The aim was to find the strain along [111] under uniaxial stress for which the uniaxial stress of Ni3Si (Cu3Au type) equals 3.49 GPa to within 0.50 GPa. To this end, PBE calculations were run with VASP. No runs can be carried out except at -1.6, -0.8, +0.8 and +1.6 %.

At −0.8 %, a value of −2.64 GPa was obtained in the first run. A value that is too low has been obtained up to this point. Since more stretching needs more tensile stress, the setting +0.8 % is selected next, and the result is 2.52 GPa. The target was approached but not reached. The setting was therefore advanced to +1.6 %, which gave 4.92 GPa. No setting is found that meets the tolerance. The results for the neighbouring settings +0.8 % and +1.6 % enclose the target of 3.49 GPa without reaching it closely enough. The best result, 2.52 GPa, is recorded for +0.8 %. Linear interpolation gives about +1.12 % as the point where the target would be met.